This part of the report searches 9 crystals of space group P4/mmm for one with a net spin moment per atom of 0.79 μB, within 0.07 μB, and the net spin moment per atom of each candidate is calculated in turn with PBE in VASP. Before these calculations, the structures of the crystals had been relaxed with a different method, PBEsol. For each of the candidates, the density of states at the Fermi level had already been calculated previously, and the values are listed below.

| candidate | DOS at the Fermi level (states/eV per atom) |
|---|---|
| Mn2FeCo | 0.815 |
| VPb2SbO6 | 0.251 |
| Mn2FePd | 0.695 |
| Ca2TiCrO6 | 0.322 |
| MnFe2Co | 1.010 |
| VPb2AsO6 | 0.237 |
| VPb2BiO6 | 0.117 |
| Ca2TiMnO6 | 0.061 |
| Mn4Co4CN | 0.988 |

Since earlier results for crystals of space group P4/mmm show that a higher density of states at the Fermi level generally comes with a larger net spin moment per atom, this was used as a guide in the search.

The first candidate is VPb2BiO6, whose net spin moment per atom comes out as 0.10 μB. The result is too low, which points to a higher density of states at the Fermi level. The next candidate is therefore Ca2TiCrO6, with a density of states at the Fermi level of 0.322 states/eV per atom, and it gives 0.20 μB. Because the last result is too low, Mn2FePd was taken next, as its density of states at the Fermi level of 0.695 states/eV per atom is higher, and the calculation gives 1.97 μB. Over three runs, no crystal with the desired properties turned up. According to the guiding rule and the values computed along the way, the density of states at the Fermi level of the wanted crystal ought to lie between 0.322 states/eV per atom and 0.695 states/eV per atom, but none of the remaining candidates does. The nearest value we reached was Ca2TiCrO6's, at 0.20 μB.